## Tuning the minimum direct gap of NbPb2SbO6 (Amm2) by biaxial strain in the (001) plane

This search finds the biaxial strain in the (001) plane that brings the minimum direct gap of NbPb2SbO6 (Amm2) to 1.77 eV, with a tolerance of 0.01 eV. All runs were done with PBEsol in GPAW 26.7.0. Only the settings 0, +0.8, +1.6 and +2.4 % can be used here, so any value in between has to be judged from these runs.

At +1.6 %, the result is 1.93 eV. The value is above the target. With only one point we cannot tell the direction, so we try 0 %, which gives 2.05 eV. Since the last step went the wrong way, we go to the other side, to +2.4 %, and get 1.78 eV. That result is close enough to the target, and the search ends.